# Searching crystals that contain iron for a target mean nearest-neighbour distance

This page records a search among 12 crystals that contain iron for a mean nearest-neighbour distance of 2.45 Å, with a tolerance of 0.03 Å. Each candidate is calculated in turn with PBE in GPAW. Below, each candidate is listed with its known mean atomic mass.

```
candidate	structure	mean atomic mass (u)
VFe2Si	Heusler	47.68
Fe2As	P4/nmm	62.20
YFeCu	Imma	69.43
HfFe2O4	spinel	50.60
FeCo2SnC	P4/mmm	60.89
CaFePbBiO6	F-43m	60.81
Al3Fe3S4O4	R3m	31.48
Fe2Co	Cmme	56.87
InFeAgPd	F-43m	96.24
MnFeO2	I4_1/amd	35.70
AlFeF5	Immm	25.40
TiFeSn	half-Heusler	74.14
```

For crystals that contain iron, previous results suggest that the mean nearest-neighbour distance is usually larger when the mean atomic mass is higher. This steers the search.

A first calculation, for Al3Fe3S4O4, yields a mean nearest-neighbour distance of 2.05 Å.

This is below the target, so we move to a crystal with a higher mean atomic mass, namely Fe2Co (56.87 u), which gives 2.45 Å.

The calculation for Fe2Co gives 2.45 Å, which meets the target, so the search ends here after two runs.